Finding the biaxial strain in the (0001) plane that gives VMo3N4 (P-3m1) the wanted volume per atom

Here we search for the biaxial strain in the (0001) plane that gives VMo3N4 (P-3m1) a volume per atom of 9.364 Å³, within 0.020 Å³. Each run is a calculation with PBEsol in VASP. One practical point before we go on: calculations can be done only at -1, 0, +1 and +2 %.

Our first run is at 0 %. It gives 9.506 Å³. The value so far is too high. Since stretching a crystal usually gives it more volume, the next run uses -1 %, and it gives 9.365 Å³. That is close enough to the target of 9.364 Å³, so the search stops here after two runs.